Among 12 crystals of the WC type, one with a longitudinal speed of sound of 7.451 km/s ± 0.100 km/s is to be found. PET-OMat-S calculations in UPET 0.3.1 are made for one candidate at a time. Known values of mean atomic mass for all candidates are given in the following table.

```
candidate  mean atomic mass (u)
WC                        97.93
CuIr                     127.88
TaN                       97.48
CoCu                      61.24
TaP                      105.96
NiPd                      82.56
NbN                       53.46
FePd                      81.13
MoP                       63.46
ErSc                     106.11
WN                        98.92
TaAs                     127.94
```

The candidates were chosen with the help of a trend seen in earlier results for crystals of the WC type: where the mean atomic mass is higher, the longitudinal speed of sound is mostly lower.

A first calculation for WC yields 6.886 km/s.

The result is below the target. NiPd, whose mean atomic mass is lower (82.56 u), is calculated next, and 4.948 km/s is obtained.

The result for NiPd moved away from the target, against the rule of thumb, so the mean atomic mass is not all that counts. The search is continued. Since the value is too low, a lower mean atomic mass is looked for. NbN (53.46 u) is chosen and gives 8.637 km/s.

The linear estimate from the last two results is a mean atomic mass of about 62.82 u. The remaining candidate nearest to that is MoP, at 63.46 u, and it gave 7.395 km/s.

This crystal is therefore the one that was sought, and the search ends after four runs.